This search goes through 12 crystals with the zinc-blende structure to find one with a lattice parameter a of 5.537 Å, within 0.090 Å. Candidates are calculated one by one with PBEsol, using VASP 6.6.1.

The following table shows each candidate with its known mean atomic mass.

| candidate | mean atomic mass (u) |
|---|---|
| GaBi | 139.4 |
| MnAs | 64.9 |
| PbTe | 167.4 |
| AuI | 161.9 |
| SiC | 20.0 |
| BeO | 12.5 |
| AlIn | 70.9 |
| InSb | 118.3 |
| SnP | 74.8 |
| AgI | 117.4 |
| CuI | 95.2 |
| RhTe | 115.3 |

Earlier results for crystals with the zinc-blende structure show that those with a higher mean atomic mass mostly have a larger lattice parameter a. This rule guides the choice of the next candidate.

First, SiC is calculated. The result is a lattice parameter a of 4.359 Å. The value is short of the target, so a crystal with a higher mean atomic mass comes next. For AlIn, with 70.9 u, the result is 6.240 Å. Linear estimate: a mean atomic mass of about 51.9 u. Nearest candidate left: MnAs, with 64.9 u. Result: 5.508 Å. This matches the target of 5.537 Å within the tolerance, so this crystal is the one we are looking for.